Search among crystals of space group R-3m that contain sulfur for a given minimum direct gap

The question is which of 10 crystals of space group R-3m that contain sulfur reaches a minimum direct gap of 2.21 eV, with a tolerance of 0.08 eV. Candidates are calculated individually with r2SCAN in GPAW 26.7.0. For each candidate, the formation energy from earlier calculations is given below.

| candidate | formation energy (eV/atom) |
|---|---|
| KPt2S3 | -0.8306 |
| CsPt2S3 | -0.8603 |
| KYS2 | -2.2269 |
| MgCdS2 | -1.2015 |
| LaTlS2 | -1.7629 |
| Pb2TeS | -0.5710 |
| Pb2SeS | -0.6763 |
| RbPt2S3 | -0.8404 |
| NaPt2S3 | -0.7496 |
| Rb4TeS | -1.2018 |

The candidates are crystals of space group R-3m that contain sulfur. For such crystals of space group R-3m that contain sulfur, earlier results link a higher formation energy with a smaller minimum direct gap in most cases. The choice relies on this link.

1. KPt2S3 is calculated first and gives 1.40 eV.
2. To bring the value up, Rb4TeS is calculated next, with a lower formation energy of -1.2018 eV/atom. It yields 2.26 eV.

This crystal is the one that was looked for, and the search ends here.